Which value of the pressure brings HfSiO4 (I4_1md) to the wanted minimum direct gap

The question was what pressure brings the minimum direct gap of HfSiO4 (I4_1md) to 3.248 eV, give or take 0.004 eV. I searched for the answer with LDA in VASP. Of all the settings, only 0, 5, 10, 15 and 20 GPa are open to me for runs.

At 0 GPa, the first result was 3.185 eV. The value from my first run was too low, and that run had used the last setting available in that direction. That left one side only, so I tried 5 GPa and got 3.207 eV. Following a straight line through the last two results, I expected the target near 14.3 GPa. So I tried 15 GPa, the nearest setting, and got 3.250 eV. That does it: 15 GPa, with a value of 3.250 eV, found in three runs.

The table below collects the runs described above, in the order in which I made them.

```
pressure (GPa)  minimum direct gap (eV)
0                                 3.185
5                                 3.207
15                                3.250
```